# Which of the films that contain potassium meets the ionisation energy requirement

Among 11 films that contain potassium, we look for one whose ionisation energy equals 7.025 eV within 0.200 eV. GPAW calculates the ionisation energy at the HSE06@PBE level for one candidate at a time. We relax all structures with r2SCAN before these calculations.

The table below lists the band gap of each candidate from earlier calculations.

\begin{tabular}{lrrr}
\hline
candidate & crystal structure & film & band gap (eV) \\
\hline
CsK2I3(001) & – & 12 Å, K at the surface & 4.4 \\
KAuS(100) & Cmcm & 15.7 Å & 3.0 \\
K4HfCS6(010) & Imm2 & 17.0 Å & 2.7 \\
K2PtBr6(111) & Fm-3m & 5.8 Å & 2.6 \\
KAlMo2O8(10-10) & P-3m1 & 9.7 Å & 2.1 \\
K2Te(111) & antifluorite & 19.0 Å & 2.8 \\
K2NaAlF6(110) & Fm-3m & 11.5 Å & 7.5 \\
KBrO3(11-20) & R3m & 5.9 Å & 6.1 \\
KInS2(11-20) & R-3m & 7.8 Å & 3.4 \\
KAsF6(11-20) & R-3 & 3.7 Å & 8.4 \\
KCSN(010) & Pbcm & 6.6 Å & 5.5 \\
\hline
\end{tabular}

Within films that contain potassium, a larger band gap mostly means a higher ionisation energy, as earlier results show. This trend steers the selection.

1. Starting with KAsF6(11-20), we obtain 11.227 eV.
2. To bring the value down, we pick a crystal with a smaller band gap, CsK2I3(001) at 4.4 eV. It gives 6.355 eV.
3. The straight line through the two latest results hits the target near a band gap of 5.0 eV. KCSN(010), at 5.5 eV, is the nearest remaining choice and returns 6.860 eV.

That result matches the target within the tolerance, and this crystal is the one the search looks for.